**Finding a set bulk modulus among crystals with the Heusler structure**

The question is which of 12 crystals with the Heusler structure reaches a bulk modulus of 144 GPa, within 6 GPa. Each candidate is calculated in turn, with MACE-MPA-0 in MACE. For each candidate, earlier calculations provide the mean nearest-neighbour distance. These values are listed below.

\begin{tabular}{lr}
\hline
candidate & mean nearest-neighbour distance (Å) \\
\hline
TiFeCo2 & 2.5173 \\
MnNi2Sb & 2.6369 \\
MgCdAg2 & 2.9054 \\
ZnNi2Ge & 2.5228 \\
LiAg2Sn & 2.8800 \\
MnAlFe2 & 2.4724 \\
AlCu2Ag & 2.6374 \\
Ni2CuSn & 2.5872 \\
MnInCo2 & 2.6079 \\
V2FeMo & 2.5818 \\
ZrNbMo2 & 2.8541 \\
Al2NiRu & 2.5502 \\
\hline
\end{tabular}

Among crystals with the Heusler structure, a larger mean nearest-neighbour distance mostly goes with a lower bulk modulus, according to earlier results. We use this to choose the next candidate.

First candidate: TiFeCo2. Its bulk modulus comes out at 178 GPa. This is too high. The next choice is MnInCo2, whose mean nearest-neighbour distance is larger, at 2.6079 Å. It gives 143 GPa. This crystal meets the target. The search is complete.